## Setting the band gap of KNbO3 (Amm2) through the biaxial strain in the (100) plane

The biaxial strain in the (100) plane is sought at which the band gap of KNbO3 (Amm2) reaches 2.08 eV, within 0.03 eV. This is answered by calculations with revPBE in GPAW 26.7.0. Before these calculations, the structures had been relaxed with PBEsol. Only the settings -1, 0, +1 and +2 % are available for runs.

The first run is made at +1 %. It gives 2.14 eV. The value is too high. Which way to go cannot be told from one run. A second run at +2 % gives 2.29 eV. The wrong way was taken. The search turns back, to 0 %. There, 2.00 eV is found. No setting meets the tolerance. The target of 2.08 eV lies between the results of 0 % and +1 %, which are neighbours among the available settings. Neither result is close enough. The nearest is obtained with +1 %, at 2.14 eV. A straight line between the two results reaches the target at about +0.6 %.